At which pressure does the mean nearest-neighbour distance of TiNbIr2O8 (Cmmm) come to 1.979 Å, within 0.002 Å? This is determined by calculations with PBE in VASP. Calculations are restricted to the settings 0, 4, 8 and 12 GPa.

At 4 GPa, the first calculation yields 1.993 Å. Status: the value is too high. It is known that pressure usually brings the atoms closer together. Setting 12 GPa lies on the side this indicates, and its result is 1.972 Å. By a linear estimate the target lies at about 9.3 GPa. The nearest setting, 8 GPa, is run next and gives 1.983 Å. Outcome: no setting found. The results for the neighbouring settings 8 GPa and 12 GPa enclose the target, 1.979 Å, but each lies outside the tolerance. Of the two, 8 GPa comes closest with 1.983 Å, and interpolating linearly gives the target at roughly 9.5 GPa.